Our goal here: a density of 5.796 g/cm³ for SiGe6C5 (Cm), within 0.020 g/cm³, by choosing the right pressure. All runs are done with PBEsol in the unnamed plane-wave code. You can pick from 0, 4, 8 and 12 GPa, and no other settings are possible for the runs.

Our starting point is 0 GPa, with a result of 5.487 g/cm³.

The result so far is too low. Since pressure raises the density, the next run uses 4 GPa, which gives 5.649 g/cm³.

A straight line through the last two runs reaches the target at about 7.6 GPa. The nearest setting available is 8 GPa, which gives 5.796 g/cm³.

This value is close enough to the target, and we stop after three runs.